## Search among crystals of space group Pmma for a target density

The aim was to find which of 14 crystals of space group Pmma had a density of 10.85 g/cm³, within 0.30 g/cm³. The density was calculated for one candidate at a time with PBE in VASP 6.6.1.

The table below gives the known mean atomic mass of each candidate.

```
candidate  mean atomic mass (u)
ZrHfN2                     74.4
ZrSiO4                     30.6
InAg3O2                    78.4
KCaIBr2                    73.2
HfPdSi2                    85.3
HfSiO4                     45.1
InCu2Sb                    90.9
NaLaZr2O6                  44.0
ZrNbCu2                    77.8
HfNiSi2                    73.3
HfPtSi2                   107.4
LaTiNO2                    46.6
CaPbO2                     69.8
VNiMo2Si2                  59.6
```

In earlier results for crystals of space group Pmma, those with a higher mean atomic mass mostly also had a higher density, and this trend guided the search.

The search began with KCaIBr2, whose density came out as 2.99 g/cm³.

The value fell short of the target, so the search moved to a higher mean atomic mass, taking HfPtSi2 (107.4 u). It gave 10.91 g/cm³.

This crystal satisfied the target within the tolerance, and no further candidates were checked.